Density of states near the Fermi level of Ru (hcp) as a function of thickness of a film with (10-10) faces

At which thickness of a film with (10-10) faces does the density of states near the Fermi level of Ru (hcp) reach 1.26 states/eV per atom, within 0.01 states/eV per atom? Calculations with LDA in VASP answer this. Values are available at 4.6, 7, 9.3 and 11.6 Å. Other settings have no entries.

The first run, at 7 Å, gives 1.39 states/eV per atom.
The result is above the target. A second run at 4.6 Å shows the direction. It gives 1.42 states/eV per atom.
Wrong direction. A run at 9.3 Å, on the other side, gives 1.26 states/eV per atom.
This is within the tolerance. The search ends here.

All runs from this search are listed below in the order they were made.

<table>
<tr><th>thickness (Å)</th><th>DOS within 0.2 eV of the Fermi level (states/eV per atom)</th></tr>
<tr><td>7</td><td>1.39</td></tr>
<tr><td>4.6</td><td>1.42</td></tr>
<tr><td>9.3</td><td>1.26</td></tr>
</table>